We set out to find which biaxial strain in the (001) plane gives Nb3W2 (Fmmm) a volume per atom of 16.85 Å³, within 0.03 Å³, by calculating with PBEsol in VASP. Only certain settings are open to the calculations here, namely -1, 0, +1 and +2 %.

The opening run is made at 0 % and returns 16.65 Å³. So far the value is too low. Since stretching a crystal usually gives it more volume, the next setting to try is +2 %, which gives 16.94 Å³. Drawing a straight line through the two most recent results puts the target near +1.4 %. We run at +1 %, the closest setting on offer, and get 16.79 Å³. Neither +1 % nor +2 % will do, although the target of 16.85 Å³ sits between their results. These are neighbouring settings, so nothing in between is available. The best that can be offered is +1 %, at 16.79 Å³, while a linear estimate places the ideal setting near +1.4 %.